We look for an ionisation energy of 5.24 eV, within 0.10 eV, among 14 single layers, calculating one candidate at a time with LDA in CP2K 2026.2. The table below lists the band gap of every candidate, taken from earlier calculations.

\begin{tabular}{lr}
\hline
candidate & band gap (eV) \\
\hline
TiPbI3Cl3 & 1.218 \\
GaBiTe2Se & 0.624 \\
GeAsSe & 1.974 \\
BiI3 & 2.456 \\
SbI3 & 2.134 \\
B2SbN & 0.239 \\
BiSbBr6 & 2.557 \\
Ge6Te5S & 0.745 \\
SbAsTe2Se & 0.338 \\
BiSbN2F2 & 1.669 \\
BiSbCl6 & 2.724 \\
BiSbI6 & 2.240 \\
CdBiClO2 & 3.097 \\
Sn2SeS & 0.925 \\
\hline
\end{tabular}

Earlier results for single layers show that those with a larger band gap mostly have a higher ionisation energy. We use this to guide the choice.

The calculation for CdBiClO2, the first candidate, gives 6.97 eV. To come down, we choose BiSbN2F2, whose band gap is smaller, at 1.669 eV. Its result is 6.81 eV. This lies above the target. A crystal with a smaller band gap comes next, namely B2SbN (0.239 eV), and the result is 4.66 eV. From the last two results, a linear estimate gives a band gap of about 0.625 eV. We take GaBiTe2Se, the nearest remaining crystal at 0.624 eV, and get 5.28 eV. So this is the crystal we wanted, found after four runs.